Among 14 crystals of space group P-3m1, the search looks for a maximum zone-centre phonon frequency without LO shift of 580.7 cm⁻¹, allowing 20.0 cm⁻¹. Each candidate is calculated separately with PBEsol in VASP 6.6.1.

Known values of the mean nearest-neighbour distance, from previous calculations, for all candidates:

```
candidate  mean nearest-neighbour distance (Å)
BaCa2As2                                 3.022
SnPb2SeS2                                2.936
AlGa2InO6                                1.961
SrCa2N2                                  2.465
BaAl2C2                                  2.267
ZrTi2N3                                  2.146
BaSr2S3                                  3.033
Zr3C2                                    2.269
Si3Sn                                    2.415
GePb2Se3                                 2.930
K2NaCl3                                  2.984
In2CuAg                                  2.663
Ti3CN2                                   2.109
TiTa2                                    2.795
```

The choice of the next candidate follows a trend from earlier results for crystals of space group P-3m1: where the mean nearest-neighbour distance is larger, the maximum zone-centre phonon frequency without LO shift is mostly lower. First, AlGa2InO6 is calculated. Result: 676.6 cm⁻¹. Since the value is above the target, the search moves to a larger mean nearest-neighbour distance. ZrTi2N3, at 2.146 Å, yields 589.1 cm⁻¹. The crystal meets the criterion, so no further candidate is needed. Total: two runs.